Searching crystals of space group C2/m for a chosen volume per atom

The task: find, among 12 crystals of space group C2/m, a crystal whose volume per atom comes within 0.300 Å³ of 10.558 Å³. VASP 6.6.1 computes one candidate after the other with PBEsol.

The following table gives the known mean atomic mass of each candidate.

\begin{tabular}{lr}
\hline
candidate & mean atomic mass (u) \\
\hline
Sr4TiSnO8 & 46.07 \\
Al5Sn & 42.27 \\
Mg6ZnO7 & 23.09 \\
MgHf4Al6Au & 91.43 \\
NiAu & 127.83 \\
Na2CoNiO4 & 28.45 \\
Na3In2CoO6 & 37.79 \\
Ni3Pd2 & 77.78 \\
CdN4 & 33.69 \\
Mn2Fe3 & 55.48 \\
TaFePb2O6 & 74.72 \\
CdNi3O4 & 44.06 \\
\hline
\end{tabular}

Earlier results for crystals of space group C2/m show that those with a higher mean atomic mass mostly have a larger volume per atom as well. This trend guides the choice of candidates.

First up is Na2CoNiO4, yielding 9.510 Å³.

That is too low, so we pick a crystal with a higher mean atomic mass: Na3In2CoO6, with 37.79 u. It gives 11.445 Å³.

A linear estimate from the last two results points to a mean atomic mass near 33.51 u. The closest candidate left is CdN4, at 33.69 u, which yields 10.834 Å³.

With that, the search finds its crystal and ends.